We look for the share of Se replaced by S at which CsYHgSe3 (Cmcm) has a formation energy of −1.494 eV/atom. A deviation of up to 0.005 eV/atom is accepted. Each run is an r2SCAN calculation with VASP. Only the settings 0, 16.7, 50, 83.3 and 100 % are available for runs.

At 50 %, the first calculation gives −1.483 eV/atom. We are above the target. With one point the direction is unclear, so the next run is at 16.7 %. It yields −1.470 eV/atom.

A straight line through the last two points hits the target near 78 %. Running at 83.3 %, the closest setting, gives −1.506 eV/atom. No setting reaches the target of −1.494 eV/atom. The results for 50 % and 83.3 % lie on either side of it. Neither is within the tolerance. The closest is 50 %, with −1.483 eV/atom. A straight line between the two results reaches the target at about 66 %.